The task is to find the biaxial strain in the (0001) plane at which In5BiSb4 (R3m) has a mean nearest-neighbour distance of 2.8557 Å, to within 0.0006 Å. The calculations use PET-OMat-S+D3(BJ) in UPET. Only the following settings are available for runs: 0, +0.8, +1.6 and +2.4 %.

The run at 0 % comes first and gives 2.8431 Å. Our current result is too low. We know that stretching a crystal usually moves its atoms apart, and this tells us to move to +0.8 %. There the value is 2.8464 Å. From a straight line through the last two points we estimate +3.05 %. The closest setting available is +2.4 %, giving 2.8559 Å. This result is close enough to the target of 2.8557 Å, and we stop here after three runs.